# Biaxial strain in the (100) plane as a control parameter for the density of Ta3WC2N2 (Cm)

Calculations with PET-OMAD-S in UPET 0.3.1 are used to locate the biaxial strain in the (100) plane at which Ta3WC2N2 (Cm) has a density of 14.6 g/cm³, within 0.1 g/cm³. Calculations are available only at -2.4, -1.2, 0, +1.2 and +2.4 %.

At 0 %, the starting point, the value is 15.1 g/cm³. So far the value is too high. It is known that stretching a crystal usually lowers its density. The next run accordingly used +2.4 % and obtained 14.5 g/cm³. With this result inside the tolerance, the search is complete. The runs, interpolated, suggest that exactly 14.6 g/cm³ corresponds to about +2.00 %.